## Finding the strain along [1-100] under uniaxial stress at which GaInSb2 (P3m1) reaches a target mean nearest-neighbour distance

For GaInSb2 (P3m1), we look for the strain along [1-100] under uniaxial stress that gives a mean nearest-neighbour distance of 2.721 Å within 0.001 Å. Each run is a calculation with PBE in GPAW 26.7.0. Only the settings -3, -1.5, 0, +1.5 and +3 % can be used in the calculations.

At +1.5 %, the calculation yields 2.742 Å. It is known that stretching a crystal usually moves its atoms apart. With the present value too high, the search therefore continues with 0 %, and the result is 2.739 Å. The direction is correct, yet the step was too small. We proceed to −1.5 % and obtain 2.730 Å. From the last two runs, a linear estimate gives about −3.0 %. The next run is made at −3 %, the setting closest to it, with the result 2.721 Å. This result lies within the tolerance of the target, and the search ends here.